# Screening crystals that contain oxygen for a target density

To find which of 13 crystals that contain oxygen had a density of 6.207 g/cm³ (tolerance 0.200 g/cm³), I calculated the density candidate by candidate using VASP 6.6.1 with PBE.

For every candidate the mean atomic mass was already available, as listed below.

| candidate | mean atomic mass (u) |
|---|---|
| SrCaSn2O6 (Fm-3m) | 46.1 |
| Hf3TiO8 (C2/m) | 59.3 |
| ZnCd4O5 (I4/m) | 59.5 |
| SrRuNO2 (P4/mmm) | 46.9 |
| Al3As2PO12 (C2) | 25.2 |
| TaInAg2O5 (P4mm) | 65.7 |
| Hf2SiGeO8 (I-4) | 48.8 |
| In2SiGeO7 (Pm) | 40.2 |
| TaNbV2O8 (P-1) | 42.0 |
| CsScSO (Pmm2) | 56.5 |
| Nb2IrRuO8 (Cmmm) | 50.6 |
| Li8Se3O (Pm-3m) | 25.7 |
| TaInO2 (P-6m2) | 81.9 |

Earlier results for crystals that contain oxygen showed that those with a higher mean atomic mass mostly had a higher density, so I used that to guide the choice.

The first candidate was SrCaSn2O6, and its density came out as 5.598 g/cm³. Since the value was too low, I went for Nb2IrRuO8, with a higher mean atomic mass of 50.6 u. It came out at 7.323 g/cm³. From a linear estimate based on the last two results, the target corresponded to a mean atomic mass of roughly 47.7 u. The closest remaining candidate was SrRuNO2, at 46.9 u, which gave 6.260 g/cm³. That was within the tolerance of the target, so this crystal was the one I was looking for.